# Finding the biaxial strain in the (001) plane that gives Fe6SiGe (P4/mmm) a chosen maximum atomic spin moment

This record follows a search for the biaxial strain in the (001) plane that brings the maximum atomic spin moment of Fe6SiGe (P4/mmm) to 2.68 μB, within 0.01 μB. All runs used r2SCAN in VASP. The crystal structures were relaxed beforehand with a different method, PBE. Results can be looked up for the settings -2, -1, 0, +1 and +2 %, but not for any intermediate setting.

We start at 0 %, which gives 2.66 μB. This value is too low. With only one run we cannot tell in which direction to move, so we try +1 % next and get 2.68 μB. This meets the target within the tolerance. In total the search took two runs.